### Search among crystals of space group C2/m that contain sulfur for a given longitudinal speed of sound

The task is to find, among 11 crystals of space group C2/m that contain sulfur, one with a longitudinal speed of sound of 3.546 km/s to within 0.100 km/s. Candidates are calculated one by one with MACE-MPA-0 in MACE 0.3.16.

The mean nearest-neighbour distance of each candidate is known from earlier calculations and is listed below.

| candidate | mean nearest-neighbour distance (Å) |
|---|---|
| Mg2Zn2SiGeS8 | 2.38 |
| Zr2HfMoS8 | 2.50 |
| MgFeS2O8 | 1.58 |
| Li2ScAsS4 | 2.60 |
| Pb5Se3S2 | 3.04 |
| Cd4TeSeS2 | 2.76 |
| Zr2HfWS8 | 2.49 |
| Na2LaLuS4 | 2.79 |
| KTl2Bi3S6 | 2.96 |
| Sc2Ti2S7 | 2.35 |
| Mg4ZnS5 | 2.59 |

Earlier results for crystals of space group C2/m that contain sulfur show that those with a larger mean nearest-neighbour distance mostly have a lower longitudinal speed of sound. This guides the choice of candidate.

The search begins with Mg4ZnS5, which gives 6.595 km/s. With the result above the target, Pb5Se3S2 follows, having a mean nearest-neighbour distance of 3.04 Å, which is larger. Its result is 3.145 km/s. Drawing a straight line through the two latest results gives a mean nearest-neighbour distance of roughly 2.99 Å. KTl2Bi3S6, with 2.96 Å, is nearest among those remaining and returns 3.221 km/s. The result falls short of the target. The next candidate is therefore Cd4TeSeS2, whose mean nearest-neighbour distance is smaller at 2.76 Å, and it yields 3.611 km/s. With the target of 3.546 km/s met within the tolerance, the search ends here, after four runs, with this crystal.